My aim is a crystal among 14 crystals of space group Pm with a density of 6.9 g/cm³, give or take 0.3 g/cm³. I run MACE-MPA-0 calculations in MACE for one candidate after another. The candidates are listed below with their known values of mean atomic mass.

```
candidate,mean atomic mass (u)
ZrSi5N8,25
HfTiV2O8,38
Cd3Ni2Pt2Sn3,120
Hf2Ti2CN,80
PdPt2IrSi4,100
PtIr3Si2Ge2,122
Co4Ni4Si5Ge3,52
TiSi2GeO8,25
Co2PdPtSi4,66
AlCd2Cu,79
ZrSi3Ge2N8,31
HfTa3Si3Ge,110
ZrTi3Si4,43
Mg2Al2GaInO8,30
```

Earlier results for crystals of space group Pm indicate that the density tends to be higher when the mean atomic mass is higher, so I chose candidates with this in mind.

The first calculation, for HfTa3Si3Ge, gives 11.5 g/cm³.

Above target, so the next candidate is Co2PdPtSi4, with a lower mean atomic mass of 66 u. It gives 8.3 g/cm³.

A straight line through the last two results puts the target at a mean atomic mass of about 47 u. Of the remaining candidates, ZrTi3Si4 comes nearest (43 u), and it gives 4.6 g/cm³.

From a linear estimate over the last two runs, the mean atomic mass should be about 57 u. The closest remaining candidate is Co4Ni4Si5Ge3 at 52 u, which gives 6.9 g/cm³.

This crystal meets the target of 6.9 g/cm³, and I stopped the search here.